Which of 11 crystals that contain mercury comes to a band gap of 0.78 eV, within 0.04 eV? Calculations with PBEsol in VASP, made one candidate at a time, answer this. The formation energy of each candidate is known from earlier calculations and is listed in the following table.

\begin{tabular}{lr}
\hline
candidate & formation energy (eV/atom) \\
\hline
Zn2CdHgTe4 (Cm) & -0.322 \\
Zn2CdHgS4 (Pm) & -0.572 \\
Ca4Li2CdHg (R-3m) & -0.266 \\
Mg5HgTe5S (Cm) & -0.780 \\
BeHgS2 (P4/mmm) & -0.033 \\
Ba2CrHgS4 (P4/mmm) & -1.187 \\
Hg4Te2SeS (Amm2) & -0.141 \\
HgPb3SeS3 (Pm) & -0.327 \\
MgZnCdHgS4 (P3) & -0.730 \\
MgAgHgSn (F-43m) & -0.049 \\
ZnHgSnSe2S2 (C2) & -0.396 \\
\hline
\end{tabular}

Among crystals that contain mercury, a higher formation energy has mostly gone with a smaller band gap in earlier results. This guided the choice of candidates. A first calculation for BeHgS2 gave 0.00 eV. To bring the value up, I chose Zn2CdHgS4, whose formation energy is lower at -0.572 eV/atom. Its result was 0.75 eV. That places the crystal within the tolerance, and the search among the candidates ended there.